## Setting the electron affinity of GeS (Pnma) by number of layers

This section determines the number of layers at which GeS (Pnma) has an electron affinity of 3.327 eV, within 0.020 eV, using HSE06@PBE in GPAW. With rVV10, the crystal structures had been relaxed prior to the calculations reported here. For this search, the permitted settings are 1, 2, 3 and 5 layers and no others.

The first run, at 2 layers, gives 3.157 eV.
Too low so far. A single run cannot show the direction, so the next run is at 3 layers, which gives 3.238 eV.
Since the last step did not go far enough, 5 layers is tried next, giving 3.320 eV.
With this, the search is complete after three runs.